**How to search crystals that contain manganese for a target Fermi velocity**

Here we search among 10 crystals that contain manganese for a Fermi velocity of 3.10 ×10⁵ m/s. A result within 0.08 ×10⁵ m/s counts as a match. We calculate the candidates one after another with PBE in CP2K. The crystal structures used here were relaxed beforehand with a different method, PBEsol. Before we start, it helps to look at the known mean atomic mass of each candidate, listed below.

| candidate | structure | mean atomic mass (u) |
|---|---|---|
| MnGa2Ru | P4/mmm | 74 |
| NbMnB2 | Amm2 | 42 |
| MgMnBi | half-Heusler | 96 |
| LaMnZn2 | P4/mmm | 81 |
| MnAgPtGe | F-43m | 108 |
| MnFeNi | P3m1 | 56 |
| MnCo2 | P-3m1 | 58 |
| MnNiAgGe | F-43m | 74 |
| MnGaNi2 | Heusler | 61 |
| Ti2MnCo | P4/mmm | 52 |

When we choose among the candidates, a pattern from earlier results helps. In crystals that contain manganese, those with a higher mean atomic mass mostly also have a higher Fermi velocity.

The first candidate is MnGaNi2. Its Fermi velocity comes out as 4.36 ×10⁵ m/s.

Since the value exceeds the target, the next candidate should have a lower mean atomic mass. The calculation for NbMnB2, whose mean atomic mass is 42 u, gives 3.09 ×10⁵ m/s.

That is within the tolerance, which means we have found the crystal we wanted.